Here the goal is a band gap of 4.731 eV for BeS (wurtzite), within 0.005 eV, and the setting to vary is thickness of a film with (10-10) faces. All runs use PBEsol+D3 in GPAW. Before these runs, all structures were relaxed with r2SCAN. Runs were only possible at 8.9, 11.8, 14.8 and 17.7 Å, so the answer is limited to those points.

First try: 8.9 Å, which gives 4.814 eV. With the first run at the end of the range already too high, the search could only move one way. Running 14.8 Å gave 4.717 eV. Between 8.9 Å and 14.8 Å the target is crossed, so 11.8 Å comes next. That gives 4.729 eV. At 11.8 Å, with 4.729 eV, the target of 4.731 eV is met. In total it took three runs.

The full list of runs, kept in the order they were carried out, is below.

```
thickness (Å)  band gap (eV)
8.9                    4.814
14.8                   4.717
11.8                   4.729
```